## Finding the biaxial strain in the (001) plane that gives Al2GaBAs4 (P-42m) its target effective hole mass

We want the biaxial strain in the (001) plane at which the effective hole mass of Al2GaBAs4 (P-42m) comes to 0.20 mₑ, give or take 0.01 mₑ. Calculations with LDA in SIESTA 5.4.2 should tell us. The geometries were taken as relaxed with PBEsol, a different method from the one used for these results. We can run the calculations at -1.2, 0, +1.2 and +2.4 % and at no other settings.

The first run, at +1.2 %, gives 0.16 mₑ. Too low so far. One run is not enough to know which way to go, so a second one at +2.4 % follows, giving 0.14 mₑ.

The straight line through the two most recent runs hits the target around −1.2 %. At −1.2 %, the nearest available setting, we get 0.24 mₑ. From the last two runs, a linear estimate lands at about +0.2 %. The closest setting we can use is 0 %. Result: 0.18 mₑ. This one does not converge on a setting. The target, 0.20 mₑ, lies between what −1.2 % and 0 % give, and both are outside the tolerance. 0 % comes closest with 0.18 mₑ. Linear interpolation suggests about −0.4 % would hit it.